Among 12 films that contain oxygen, which one reaches an ionisation energy of 6.3 eV, to within 0.1 eV? Candidates are calculated one by one with revPBE in SIESTA.

For each candidate, the table below lists the mean nearest-neighbour distance from earlier calculations.

```
candidate      crystal structure                    film  mean nearest-neighbour distance (Å)
Ag6SO2(111)                    –   8 Å, S at the surface                                2.168
Ag2O(111)                      –   8 Å, O at the surface                                2.115
NaBiO2(001)                 C2/c                   9.6 Å                                2.255
YTaO4(100)                 I-4m2                   8.0 Å                                1.987
HfO2(100)               P4_2/nmc                   3.6 Å                                2.002
TiO2(010)                   Pnma                   5.6 Å                                1.828
TiSnO4(010)                    –  10 Å, O at the surface                                1.992
In2O3(0001)                 R-3c                   4.9 Å                                2.081
Ta2O5(010)                  Pmmn                  13.1 Å                                1.917
Nb2O5(100)                  C2/m                  19.4 Å                                1.873
HfGeO4(10-10)             P6_3mc                   5.2 Å                                1.809
Ag6SeO2(111)                   –  8 Å, Se at the surface                                2.185
```

For films that contain oxygen, earlier results suggest that a larger mean nearest-neighbour distance mostly goes with a lower ionisation energy, and the choice of candidates follows this.

HfO2(100) is calculated first and gives 6.1 eV.

That is too low, so the next candidate should have a smaller mean nearest-neighbour distance: YTaO4(100), with 1.987 Å. It gives 6.2 eV.

The search ends with YTaO4(100), which gives 6.2 eV, close enough to 6.3 eV, after two runs.